Runs with optPBE-vdW in VASP are used to find the share of Al replaced by Y at which the volume per atom of AlCuO2 (R-3m) equals 11.833 Å³ within 0.300 Å³. Calculations are available only at the following settings: 0, 33.3, 66.7 and 100 %.

We start at 66.7 % and obtain 13.763 Å³. The result exceeds the target. A second run at 0 %, needed to find the direction, yields 10.311 Å³. The linear estimate from the last two runs is about 29 %. We take 33.3 %, the nearest setting available, and obtain 11.919 Å³. The search is complete, since the result now meets the target of 11.833 Å³ within the tolerance. It used three runs.

The runs described above are gathered here, with the earliest first.

| share replaced (%) | volume per atom (Å³) |
|---|---|
| 66.7 | 13.763 |
| 0 | 10.311 |
| 33.3 | 11.919 |